## Locating the pressure at which LaAgSeO (I4_1md) attains a required volume per atom

At which pressure does the volume per atom of LaAgSeO (I4_1md) come to 18.28 Å³ within 0.06 Å³? This was determined from a series of PBEsol calculations performed with Quantum ESPRESSO. Runs are available at 0, 2, 4 and 6 GPa and at no other settings.

Starting at 2 GPa, we obtain 19.06 Å³. The value obtained so far is too high. Since pressure lowers the volume per atom, the next run was made at 4 GPa, which gives 18.64 Å³. A linear estimate based on the last two points places the target near 5.7 GPa. We therefore ran at 6 GPa, the closest setting available, and obtained 18.28 Å³. With the target of 18.28 Å³ now matched within the tolerance, the search ends after three runs.